Among 8 crystals of space group P31m, a crystal with a band gap of 2.3 eV ± 0.1 eV is sought. Candidates are calculated one after another using VASP 6.6.1 at the r2SCAN level. Prior to these calculations, the structures had been relaxed using PBE. For guidance, the mean atomic mass of every candidate, known in advance, is tabulated below.

```
candidate    mean atomic mass (u)
Si5PbC6                        35
In6As3P2N                      82
AlGa2In3N6                     50
NaLi2Cu3Cl6                    37
Na2SO                          24
FeCoNiPd                       70
TiWN                           82
AlGa5N6                        38
```

Among crystals of space group P31m, a higher mean atomic mass has mostly been found together with a smaller band gap in earlier results, and the search is guided accordingly.

1. TiWN was calculated first and yielded 0.0 eV.
2. To bring the value up, the next pick had a lower mean atomic mass. It was Si5PbC6, whose mean atomic mass was 35 u, and the result was 2.3 eV.

The result lies within the tolerance, and the crystal is taken as the one that was looked for.